### Tuning the density of SiO2 (C222_1) by biaxial strain in the (100) plane

This exercise finds the biaxial strain in the (100) plane giving SiO2 (C222_1) a density of 2.10 g/cm³, within 0.01 g/cm³. All runs are PBE calculations in VASP. The choice of settings is limited to 0, +1, +2 and +3 %.

The first run, at 0 %, gives 2.12 g/cm³. It is known that stretching a crystal usually lowers its density. The value so far is too high, so the next run uses +1 %, with a result of 2.06 g/cm³. No available setting meets the target of 2.10 g/cm³. It lies between the results for the neighbouring settings 0 % and +1 %, but both miss the tolerance. The best of the two is 0 %, which gives 2.12 g/cm³. Linear interpolation places the target near +0.3 %.